### Strain along [11-20] under uniaxial stress and the volume per atom of W3MoSe8 (P-6m2)

At which strain along [11-20] under uniaxial stress does the volume per atom of W3MoSe8 (P-6m2) equal 20.825 Å³, within 0.020 Å³? The question is answered by rev-vdW-DF2 calculations in VASP 6.6.1. Results may be obtained at 0, +1, +2 and +3 %, but not at intermediate or other settings.

The first run, at +1 %, gives 20.710 Å³. At this stage the result was too low. It is known that stretching a crystal usually gives it more volume. Accordingly, the search moved to +2 %, where the calculated value was 20.832 Å³. As this is within the tolerance of the target value, no further runs were made. The search required two runs. An interpolation between the runs gives about +1.94 % for exactly 20.825 Å³.